Finding the biaxial strain in the (110) plane that gives CoSi2 (fluorite) the wanted Drude plasma energy

We want to find the biaxial strain in the (110) plane that brings the Drude plasma energy of CoSi2 (fluorite) to 6.34 eV, within 0.01 eV. The Drude plasma energy is calculated with PBEsol, using the unnamed code. Runs are possible at 0, +1, +2 and +3 % and at no other setting.

The search begins at 0 %. The result is 6.47 eV. The starting setting sat at the edge of what is available, and the value it produced is too high. That leaves only settings on one side. Running +1 % next gives 6.41 eV.

A linear estimate from the last two runs puts the target at about +2.2 %. We run the nearest available setting, +2 %, and get 6.34 eV. With this result inside the tolerance, the search for 6.34 eV is complete after three runs.

The table below lists every run described above, in the order in which they were carried out.

| strain (%) | Drude plasma energy (eV) |
|---|---|
| 0 | 6.47 |
| 1 | 6.41 |
| 2 | 6.34 |